### Effect of strain along [100] under uniaxial stress on the transverse strain of FeAs2 (Pnnm)

Calculations with PET-MAD-S 1.6 in UPET 0.3.1 were run to find the strain along [100] under uniaxial stress that brings the transverse strain of FeAs2 (Pnnm) to −0.686 %, within 0.070 %. At present, runs can be set up at -3, -1.5, +1.5 and +3 % only.

A first run at +1.5 % results in −0.350 %. So far the value is too high. Since a crystal that is stretched in one direction usually shrinks across it, the next setting lies on the side that corrects this, and +3 % gives −0.705 %. The target of −0.686 % is met within the tolerance, and no further runs are needed.